### Finding the biaxial strain in the (001) plane that gives AlRu (CsCl type) a chosen volume per atom

Our target is a volume per atom of 13.76 Å³ for AlRu (CsCl type), with a tolerance of 0.04 Å³. The setting we vary is the biaxial strain in the (001) plane, and each run uses PBE in CP2K 2026.2. Only the settings -3, -1.5, 0, +1.5 and +3 % can be used for runs.

At 0 %, the first calculation gives 13.54 Å³.
So far the result is too low, and stretching a crystal usually gives it more volume. The search therefore moves to +3 %, on the side that corrects this, and obtains 14.00 Å³.
From a straight line through the last two points, the target should lie near +1.4 %. The nearest setting we can use is +1.5 %, and it gives 13.76 Å³.
Since this is close enough to 13.76 Å³, within the tolerance, no further runs are needed. The search took three runs in total.